### Picking a crystal by its density of states near the Fermi level from crystals of space group P4/mmm that contain oxygen

The goal is a density of states near the Fermi level of 0.658 states/eV per atom, to within 0.020 states/eV per atom, among 11 crystals of space group P4/mmm that contain oxygen. Candidates are calculated one after another with PBE+U in GPAW. All crystal structures had been relaxed with PBEsol before these calculations. The mean atomic mass of each candidate, known beforehand, is listed below.

```
candidate  mean atomic mass (u)
Sr2VBiO6                  53.12
Sr2FeCoO6                 38.60
Sr2MnCoO6                 38.51
SrNiCO2                   38.06
SrGaCO2                   40.27
CdCoO3                    43.87
SrCoCO2                   38.11
BaCaCr2O6                 37.74
La2TiFeO6                 47.75
Ba2TaFeO6                 60.74
Sr2VSbO6                  44.39
```

In earlier results for crystals of space group P4/mmm that contain oxygen, mean atomic masses and densities of states near the Fermi level mostly move in opposite directions: a higher mean atomic mass, a lower density of states near the Fermi level. The selection follows this trend.

SrNiCO2 comes first and gives 0.315 states/eV per atom. The value falls short of the target, so the next candidate has a lower mean atomic mass. BaCaCr2O6, at 37.74 u, gives 0.659 states/eV per atom. That is the crystal sought. Search complete after two runs.